Goal: find which of 9 crystals that contain arsenic has a band gap of 0.44 eV, within 0.06 eV. We calculate the band gap one candidate at a time with r2SCAN in GPAW. Before these calculations, another method, PBEsol, relaxes the crystal structures.

The mean atomic mass is already known for every candidate:

| candidate | mean atomic mass (u) |
|---|---|
| Ga2In2SbAsP2 (Cm) | 78.5 |
| HgAs2O6 (P-31m) | 49.6 |
| LiAsSe2 (Cc) | 60.0 |
| LuGaAsP (Pmm2) | 87.6 |
| Al4GaAs5 (I-4) | 55.2 |
| CaAgAs (P-62m) | 74.3 |
| AlGaIn2Sb2As2 (Pmm2) | 90.0 |
| Ga2In2AsP3 (Pmm2) | 67.1 |
| Al5InAs6 (P3m1) | 58.3 |

Earlier results for crystals that contain arsenic show that those with a higher mean atomic mass mostly have a smaller band gap. This guides the choice of candidates.

1. We start with Al4GaAs5 and get 1.81 eV.
2. We need a lower value and turn to LuGaAsP, with a higher mean atomic mass of 87.6 u. It returns 0.48 eV.

This is the crystal we want, and the search ends.